The question is this. At which biaxial strain in the (11-20) plane does the volume per atom of ZnTe (wurtzite) reach 28.834 Å³, within 0.100 Å³? Calculations with PBEsol in GPAW will answer it. Runs are possible at -3, -1.5, 0, +1.5 and +3 %, and at no other setting.

At 0 %, the starting point, the value is 27.741 Å³. So far the result is too low. It is known that stretching a crystal usually gives it more volume. The search therefore moves to +3 %. The value there is 28.850 Å³.

That value falls within the tolerance, and the search stops here. If we interpolate between the runs, exactly 28.834 Å³ corresponds to about +2.96 %.